I looked for the pressure that gives Sn2SeS3 (P3m1) a lattice parameter a of 3.712 Å, allowing 0.003 Å either way. The calculations use rev-vdW-DF2 in Quantum ESPRESSO. The available runs cover 0, 1, 2 and 4 GPa and nothing in between.

The first run, at 0 GPa, gives 3.739 Å.

At this point the value was too high, and it is known that pressure usually shortens the lattice parameters. Following that, I tried 2 GPa, which gave 3.711 Å.

This lies close enough to the target of 3.712 Å, and I stopped after two runs.